Finding a wanted effective hole mass among crystals that contain phosphorus

Using GPAW with PBE+D3, we go through 11 crystals that contain phosphorus, one at a time, to find an effective hole mass of 0.140 mₑ within 0.008 mₑ. Structural relaxation was done in a separate step with PBEsol, ahead of these calculations. Earlier calculations give the band gap of each candidate, listed below.

```
candidate    structure  band gap (eV)
Al3Ga2As3P2         Cm           1.47
In4AsP3             Cm           0.38
Ca3PCl3          Pm-3m           1.77
In4AsP3           P3m1           0.36
In3AsP2         Cmc2_1           0.41
AlGaIn2As3P         Cm           0.55
AlGa2As2P        I-4m2           1.39
CaZn2P2          P-3m1           0.82
Al2AsP             R3m           1.39
Ga2In2AsP3          Pm           0.65
GaIn2AsP2           Cc           0.69
```

In earlier results for crystals that contain phosphorus, band gap and effective hole mass mostly rise together: a larger band gap tends to mean a larger effective hole mass.

1. Our first calculation is for AlGa2As2P, and it gives an effective hole mass of 0.181 mₑ.
2. With the result above the target, the next choice is CaZn2P2, which has a smaller band gap of 0.82 eV. Its result is 0.226 mₑ.
3. Against expectation, CaZn2P2 ends up further from the target. The band gap is only part of the picture, and the search continues. We need to come down, so we try a smaller band gap: In3AsP2 at 0.41 eV, which gives 0.096 mₑ.
4. Drawing a straight line through the two latest results suggests a band gap of about 0.55 eV. The closest remaining candidate is AlGaIn2As3P (0.55 eV), which gives 0.109 mₑ.
5. With the result below the target, the next choice is GaIn2AsP2, which has a larger band gap of 0.69 eV. Its result is 0.146 mₑ.

That lies close enough to 0.140 mₑ, so this is the crystal the search was meant to find.